# Zn2Sn3O8 (P6_3mc): setting the minimum direct gap by biaxial strain in the (0001) plane

This brief seeks the biaxial strain in the (0001) plane that brings the minimum direct gap of Zn2Sn3O8 (P6_3mc) to 1.52 eV within 0.01 eV, using PBEsol in Quantum ESPRESSO 7.5. The choice of setting is confined to -3, -2, -1 and 0 %.

First run: 1.41 eV at 0 %. An extreme setting was tried first and gave too low a value. The remaining options all lie on one side, so -1 % comes next: 1.48 eV.

From the last two runs, a linear estimate places the target at roughly -1.6 %. The run at -2 %, the nearest setting, yields 1.53 eV. The run at -2 % gives 1.53 eV, which meets the target of 1.52 eV.

Table of runs, in order of execution:

```
strain (%)  minimum direct gap (eV)
0                              1.41
-1                             1.48
-2                             1.53
```